**Target minimum direct gap: a search across crystals of space group C222**

This section describes how I searched 13 crystals of space group C222 for a minimum direct gap of 3.115 eV (within 0.200 eV), computing the minimum direct gap for each candidate in turn with PBEsol in GPAW. Each candidate's mean atomic mass is known in advance, as shown in the table below.

| candidate | mean atomic mass (u) |
|---|---|
| Hf3TiO8 | 59.3 |
| Al5InSb6 | 81.7 |
| Si2Ge3Sn | 65.5 |
| ZrTi3O8 | 30.2 |
| Ti2SnO6 | 34.5 |
| ZrSi2O6 | 27.0 |
| ZrHfSi2O8 | 37.8 |
| SiC2O6 | 16.5 |
| Hf2GeO6 | 58.4 |
| Ge2CO6 | 28.1 |
| MgBe2H6 | 5.4 |
| TiSi2O6 | 22.2 |
| Al3AsP2 | 36.3 |

I picked the next candidate using a trend seen in earlier results for crystals of space group C222, where those with a higher mean atomic mass mostly have a smaller minimum direct gap. For the first candidate, Al5InSb6, the calculation gives 1.106 eV. To raise the result, I turned to Hf3TiO8, which has a lower mean atomic mass of 59.3 u. Its result is 3.066 eV. The search therefore ends here, with this crystal as the one sought.